**Finding the share of Si replaced by Sn at which SiC (zinc blende) reaches a target Debye temperature**

The aim of this numerical experiment is to find the share of Si replaced by Sn at which the Debye temperature of SiC (zinc blende) reaches 569.29 K, within 30.00 K, using LDA calculations in GPAW 26.7.0. Runs are available at 0, 25, 50, 75 and 100 % and at no other setting.

We begin at 25 %, where the calculation yields 844.84 K. Since the value is too high and a single point cannot indicate which way to proceed, a second run at 0 % follows. It gives 1159.86 K. From a straight line through the last two points, the target should lie at about 47 %. The closest setting that can be used is 50 %, which yields 673.88 K. The change moved the value toward the target without reaching it. The next run is therefore made further on, at 75 %, and yields 559.82 K. The result therefore agrees with the target of 569.29 K within the tolerance, and no further runs are needed.